I look for a minimum direct gap of 4.1 eV, within 0.1 eV, among 8 crystals of space group P4mm. Each candidate is calculated separately with r2SCAN+rVV10 in VASP. Known volumes per atom of the candidates, from earlier calculations:

| candidate | volume per atom (Å³) |
|---|---|
| Na2Cu2TeSe | 20.25 |
| MgSn5Se6 | 27.70 |
| MgSnSe2 | 27.52 |
| MgCdSn2O4 | 14.87 |
| MgSn5S6 | 24.98 |
| MgSn5O6 | 17.30 |
| Bi2BrClO2 | 19.74 |
| Sr2GeSnF8 | 14.66 |

Previous results for crystals of space group P4mm link volume per atom and minimum direct gap. Those with a larger volume per atom mostly have a smaller minimum direct gap, and I choose on that basis.

First candidate: MgCdSn2O4. Result: 1.5 eV.

Below target. The next choice is Sr2GeSnF8, with a smaller volume per atom of 14.66 Å³, giving 4.1 eV.

That matches 4.1 eV, so the search ends here.